The aim is to establish, by GFN1-xTB calculations in tblite 0.8.0, the biaxial strain in the (010) plane at which the mean nearest-neighbour distance of AlGa2In2P5 (Cm) equals 2.4038 Å to within 0.0020 Å. The settings that can be calculated are -2, -1, 0, +1 and +2 %. Values in between cannot be run.

Starting at 0 %, the value obtained is 2.4265 Å.

The value so far is too high. Since stretching a crystal usually moves its atoms apart, the next setting is -2 %, on the side this indicates. It gives 2.4028 Å.

This meets the target of 2.4038 Å within tolerance. The search is complete after two runs.

For exactly 2.4038 Å, interpolation between the runs gives a setting of about -1.92 %.